Out of 14 crystals of four elements we seek one whose band gap is 1.3 eV to within 0.1 eV, computing the band gap for one candidate at a time with HSEsol in VASP 6.6.1. Structural relaxation was not part of these runs. It had been done before, with PBE. The mean atomic mass of each candidate is already known and is listed below.

```
candidate   structure  mean atomic mass (u)
ZrTiPb2O6        Imm2                 64.95
BaZrSi3O9       P-6c2                 32.63
LiCrAsBr         P3m1                 53.44
SnPb2SeS2        P3m1                112.70
Tl2SnPbI6        P4/m                149.61
ScAlGaN3         P3m1                 30.61
Cs2SnI4Br2       Imm2                116.88
CuAuHgI4         P222                138.39
Sc3CuSe2S3      P-62m                 50.28
WMoTeO9          P3m1                 45.95
MnZnCo2F8          Pm                 32.51
BaSrTi2O6       Fm-3m                 41.67
AlPb2BiO6       Fm-3m                 74.64
Si2GeSnO8          P1                 31.29
```

The choice of candidates is guided by a trend seen in earlier results for crystals of four elements: where the mean atomic mass is higher, the band gap is mostly smaller. The first candidate is ZrTiPb2O6, with a band gap of 3.9 eV. The value is too high. We move to a higher mean atomic mass and take CuAuHgI4 (138.39 u), which gives 1.3 eV. This crystal is the one that was looked for, so the search ends here.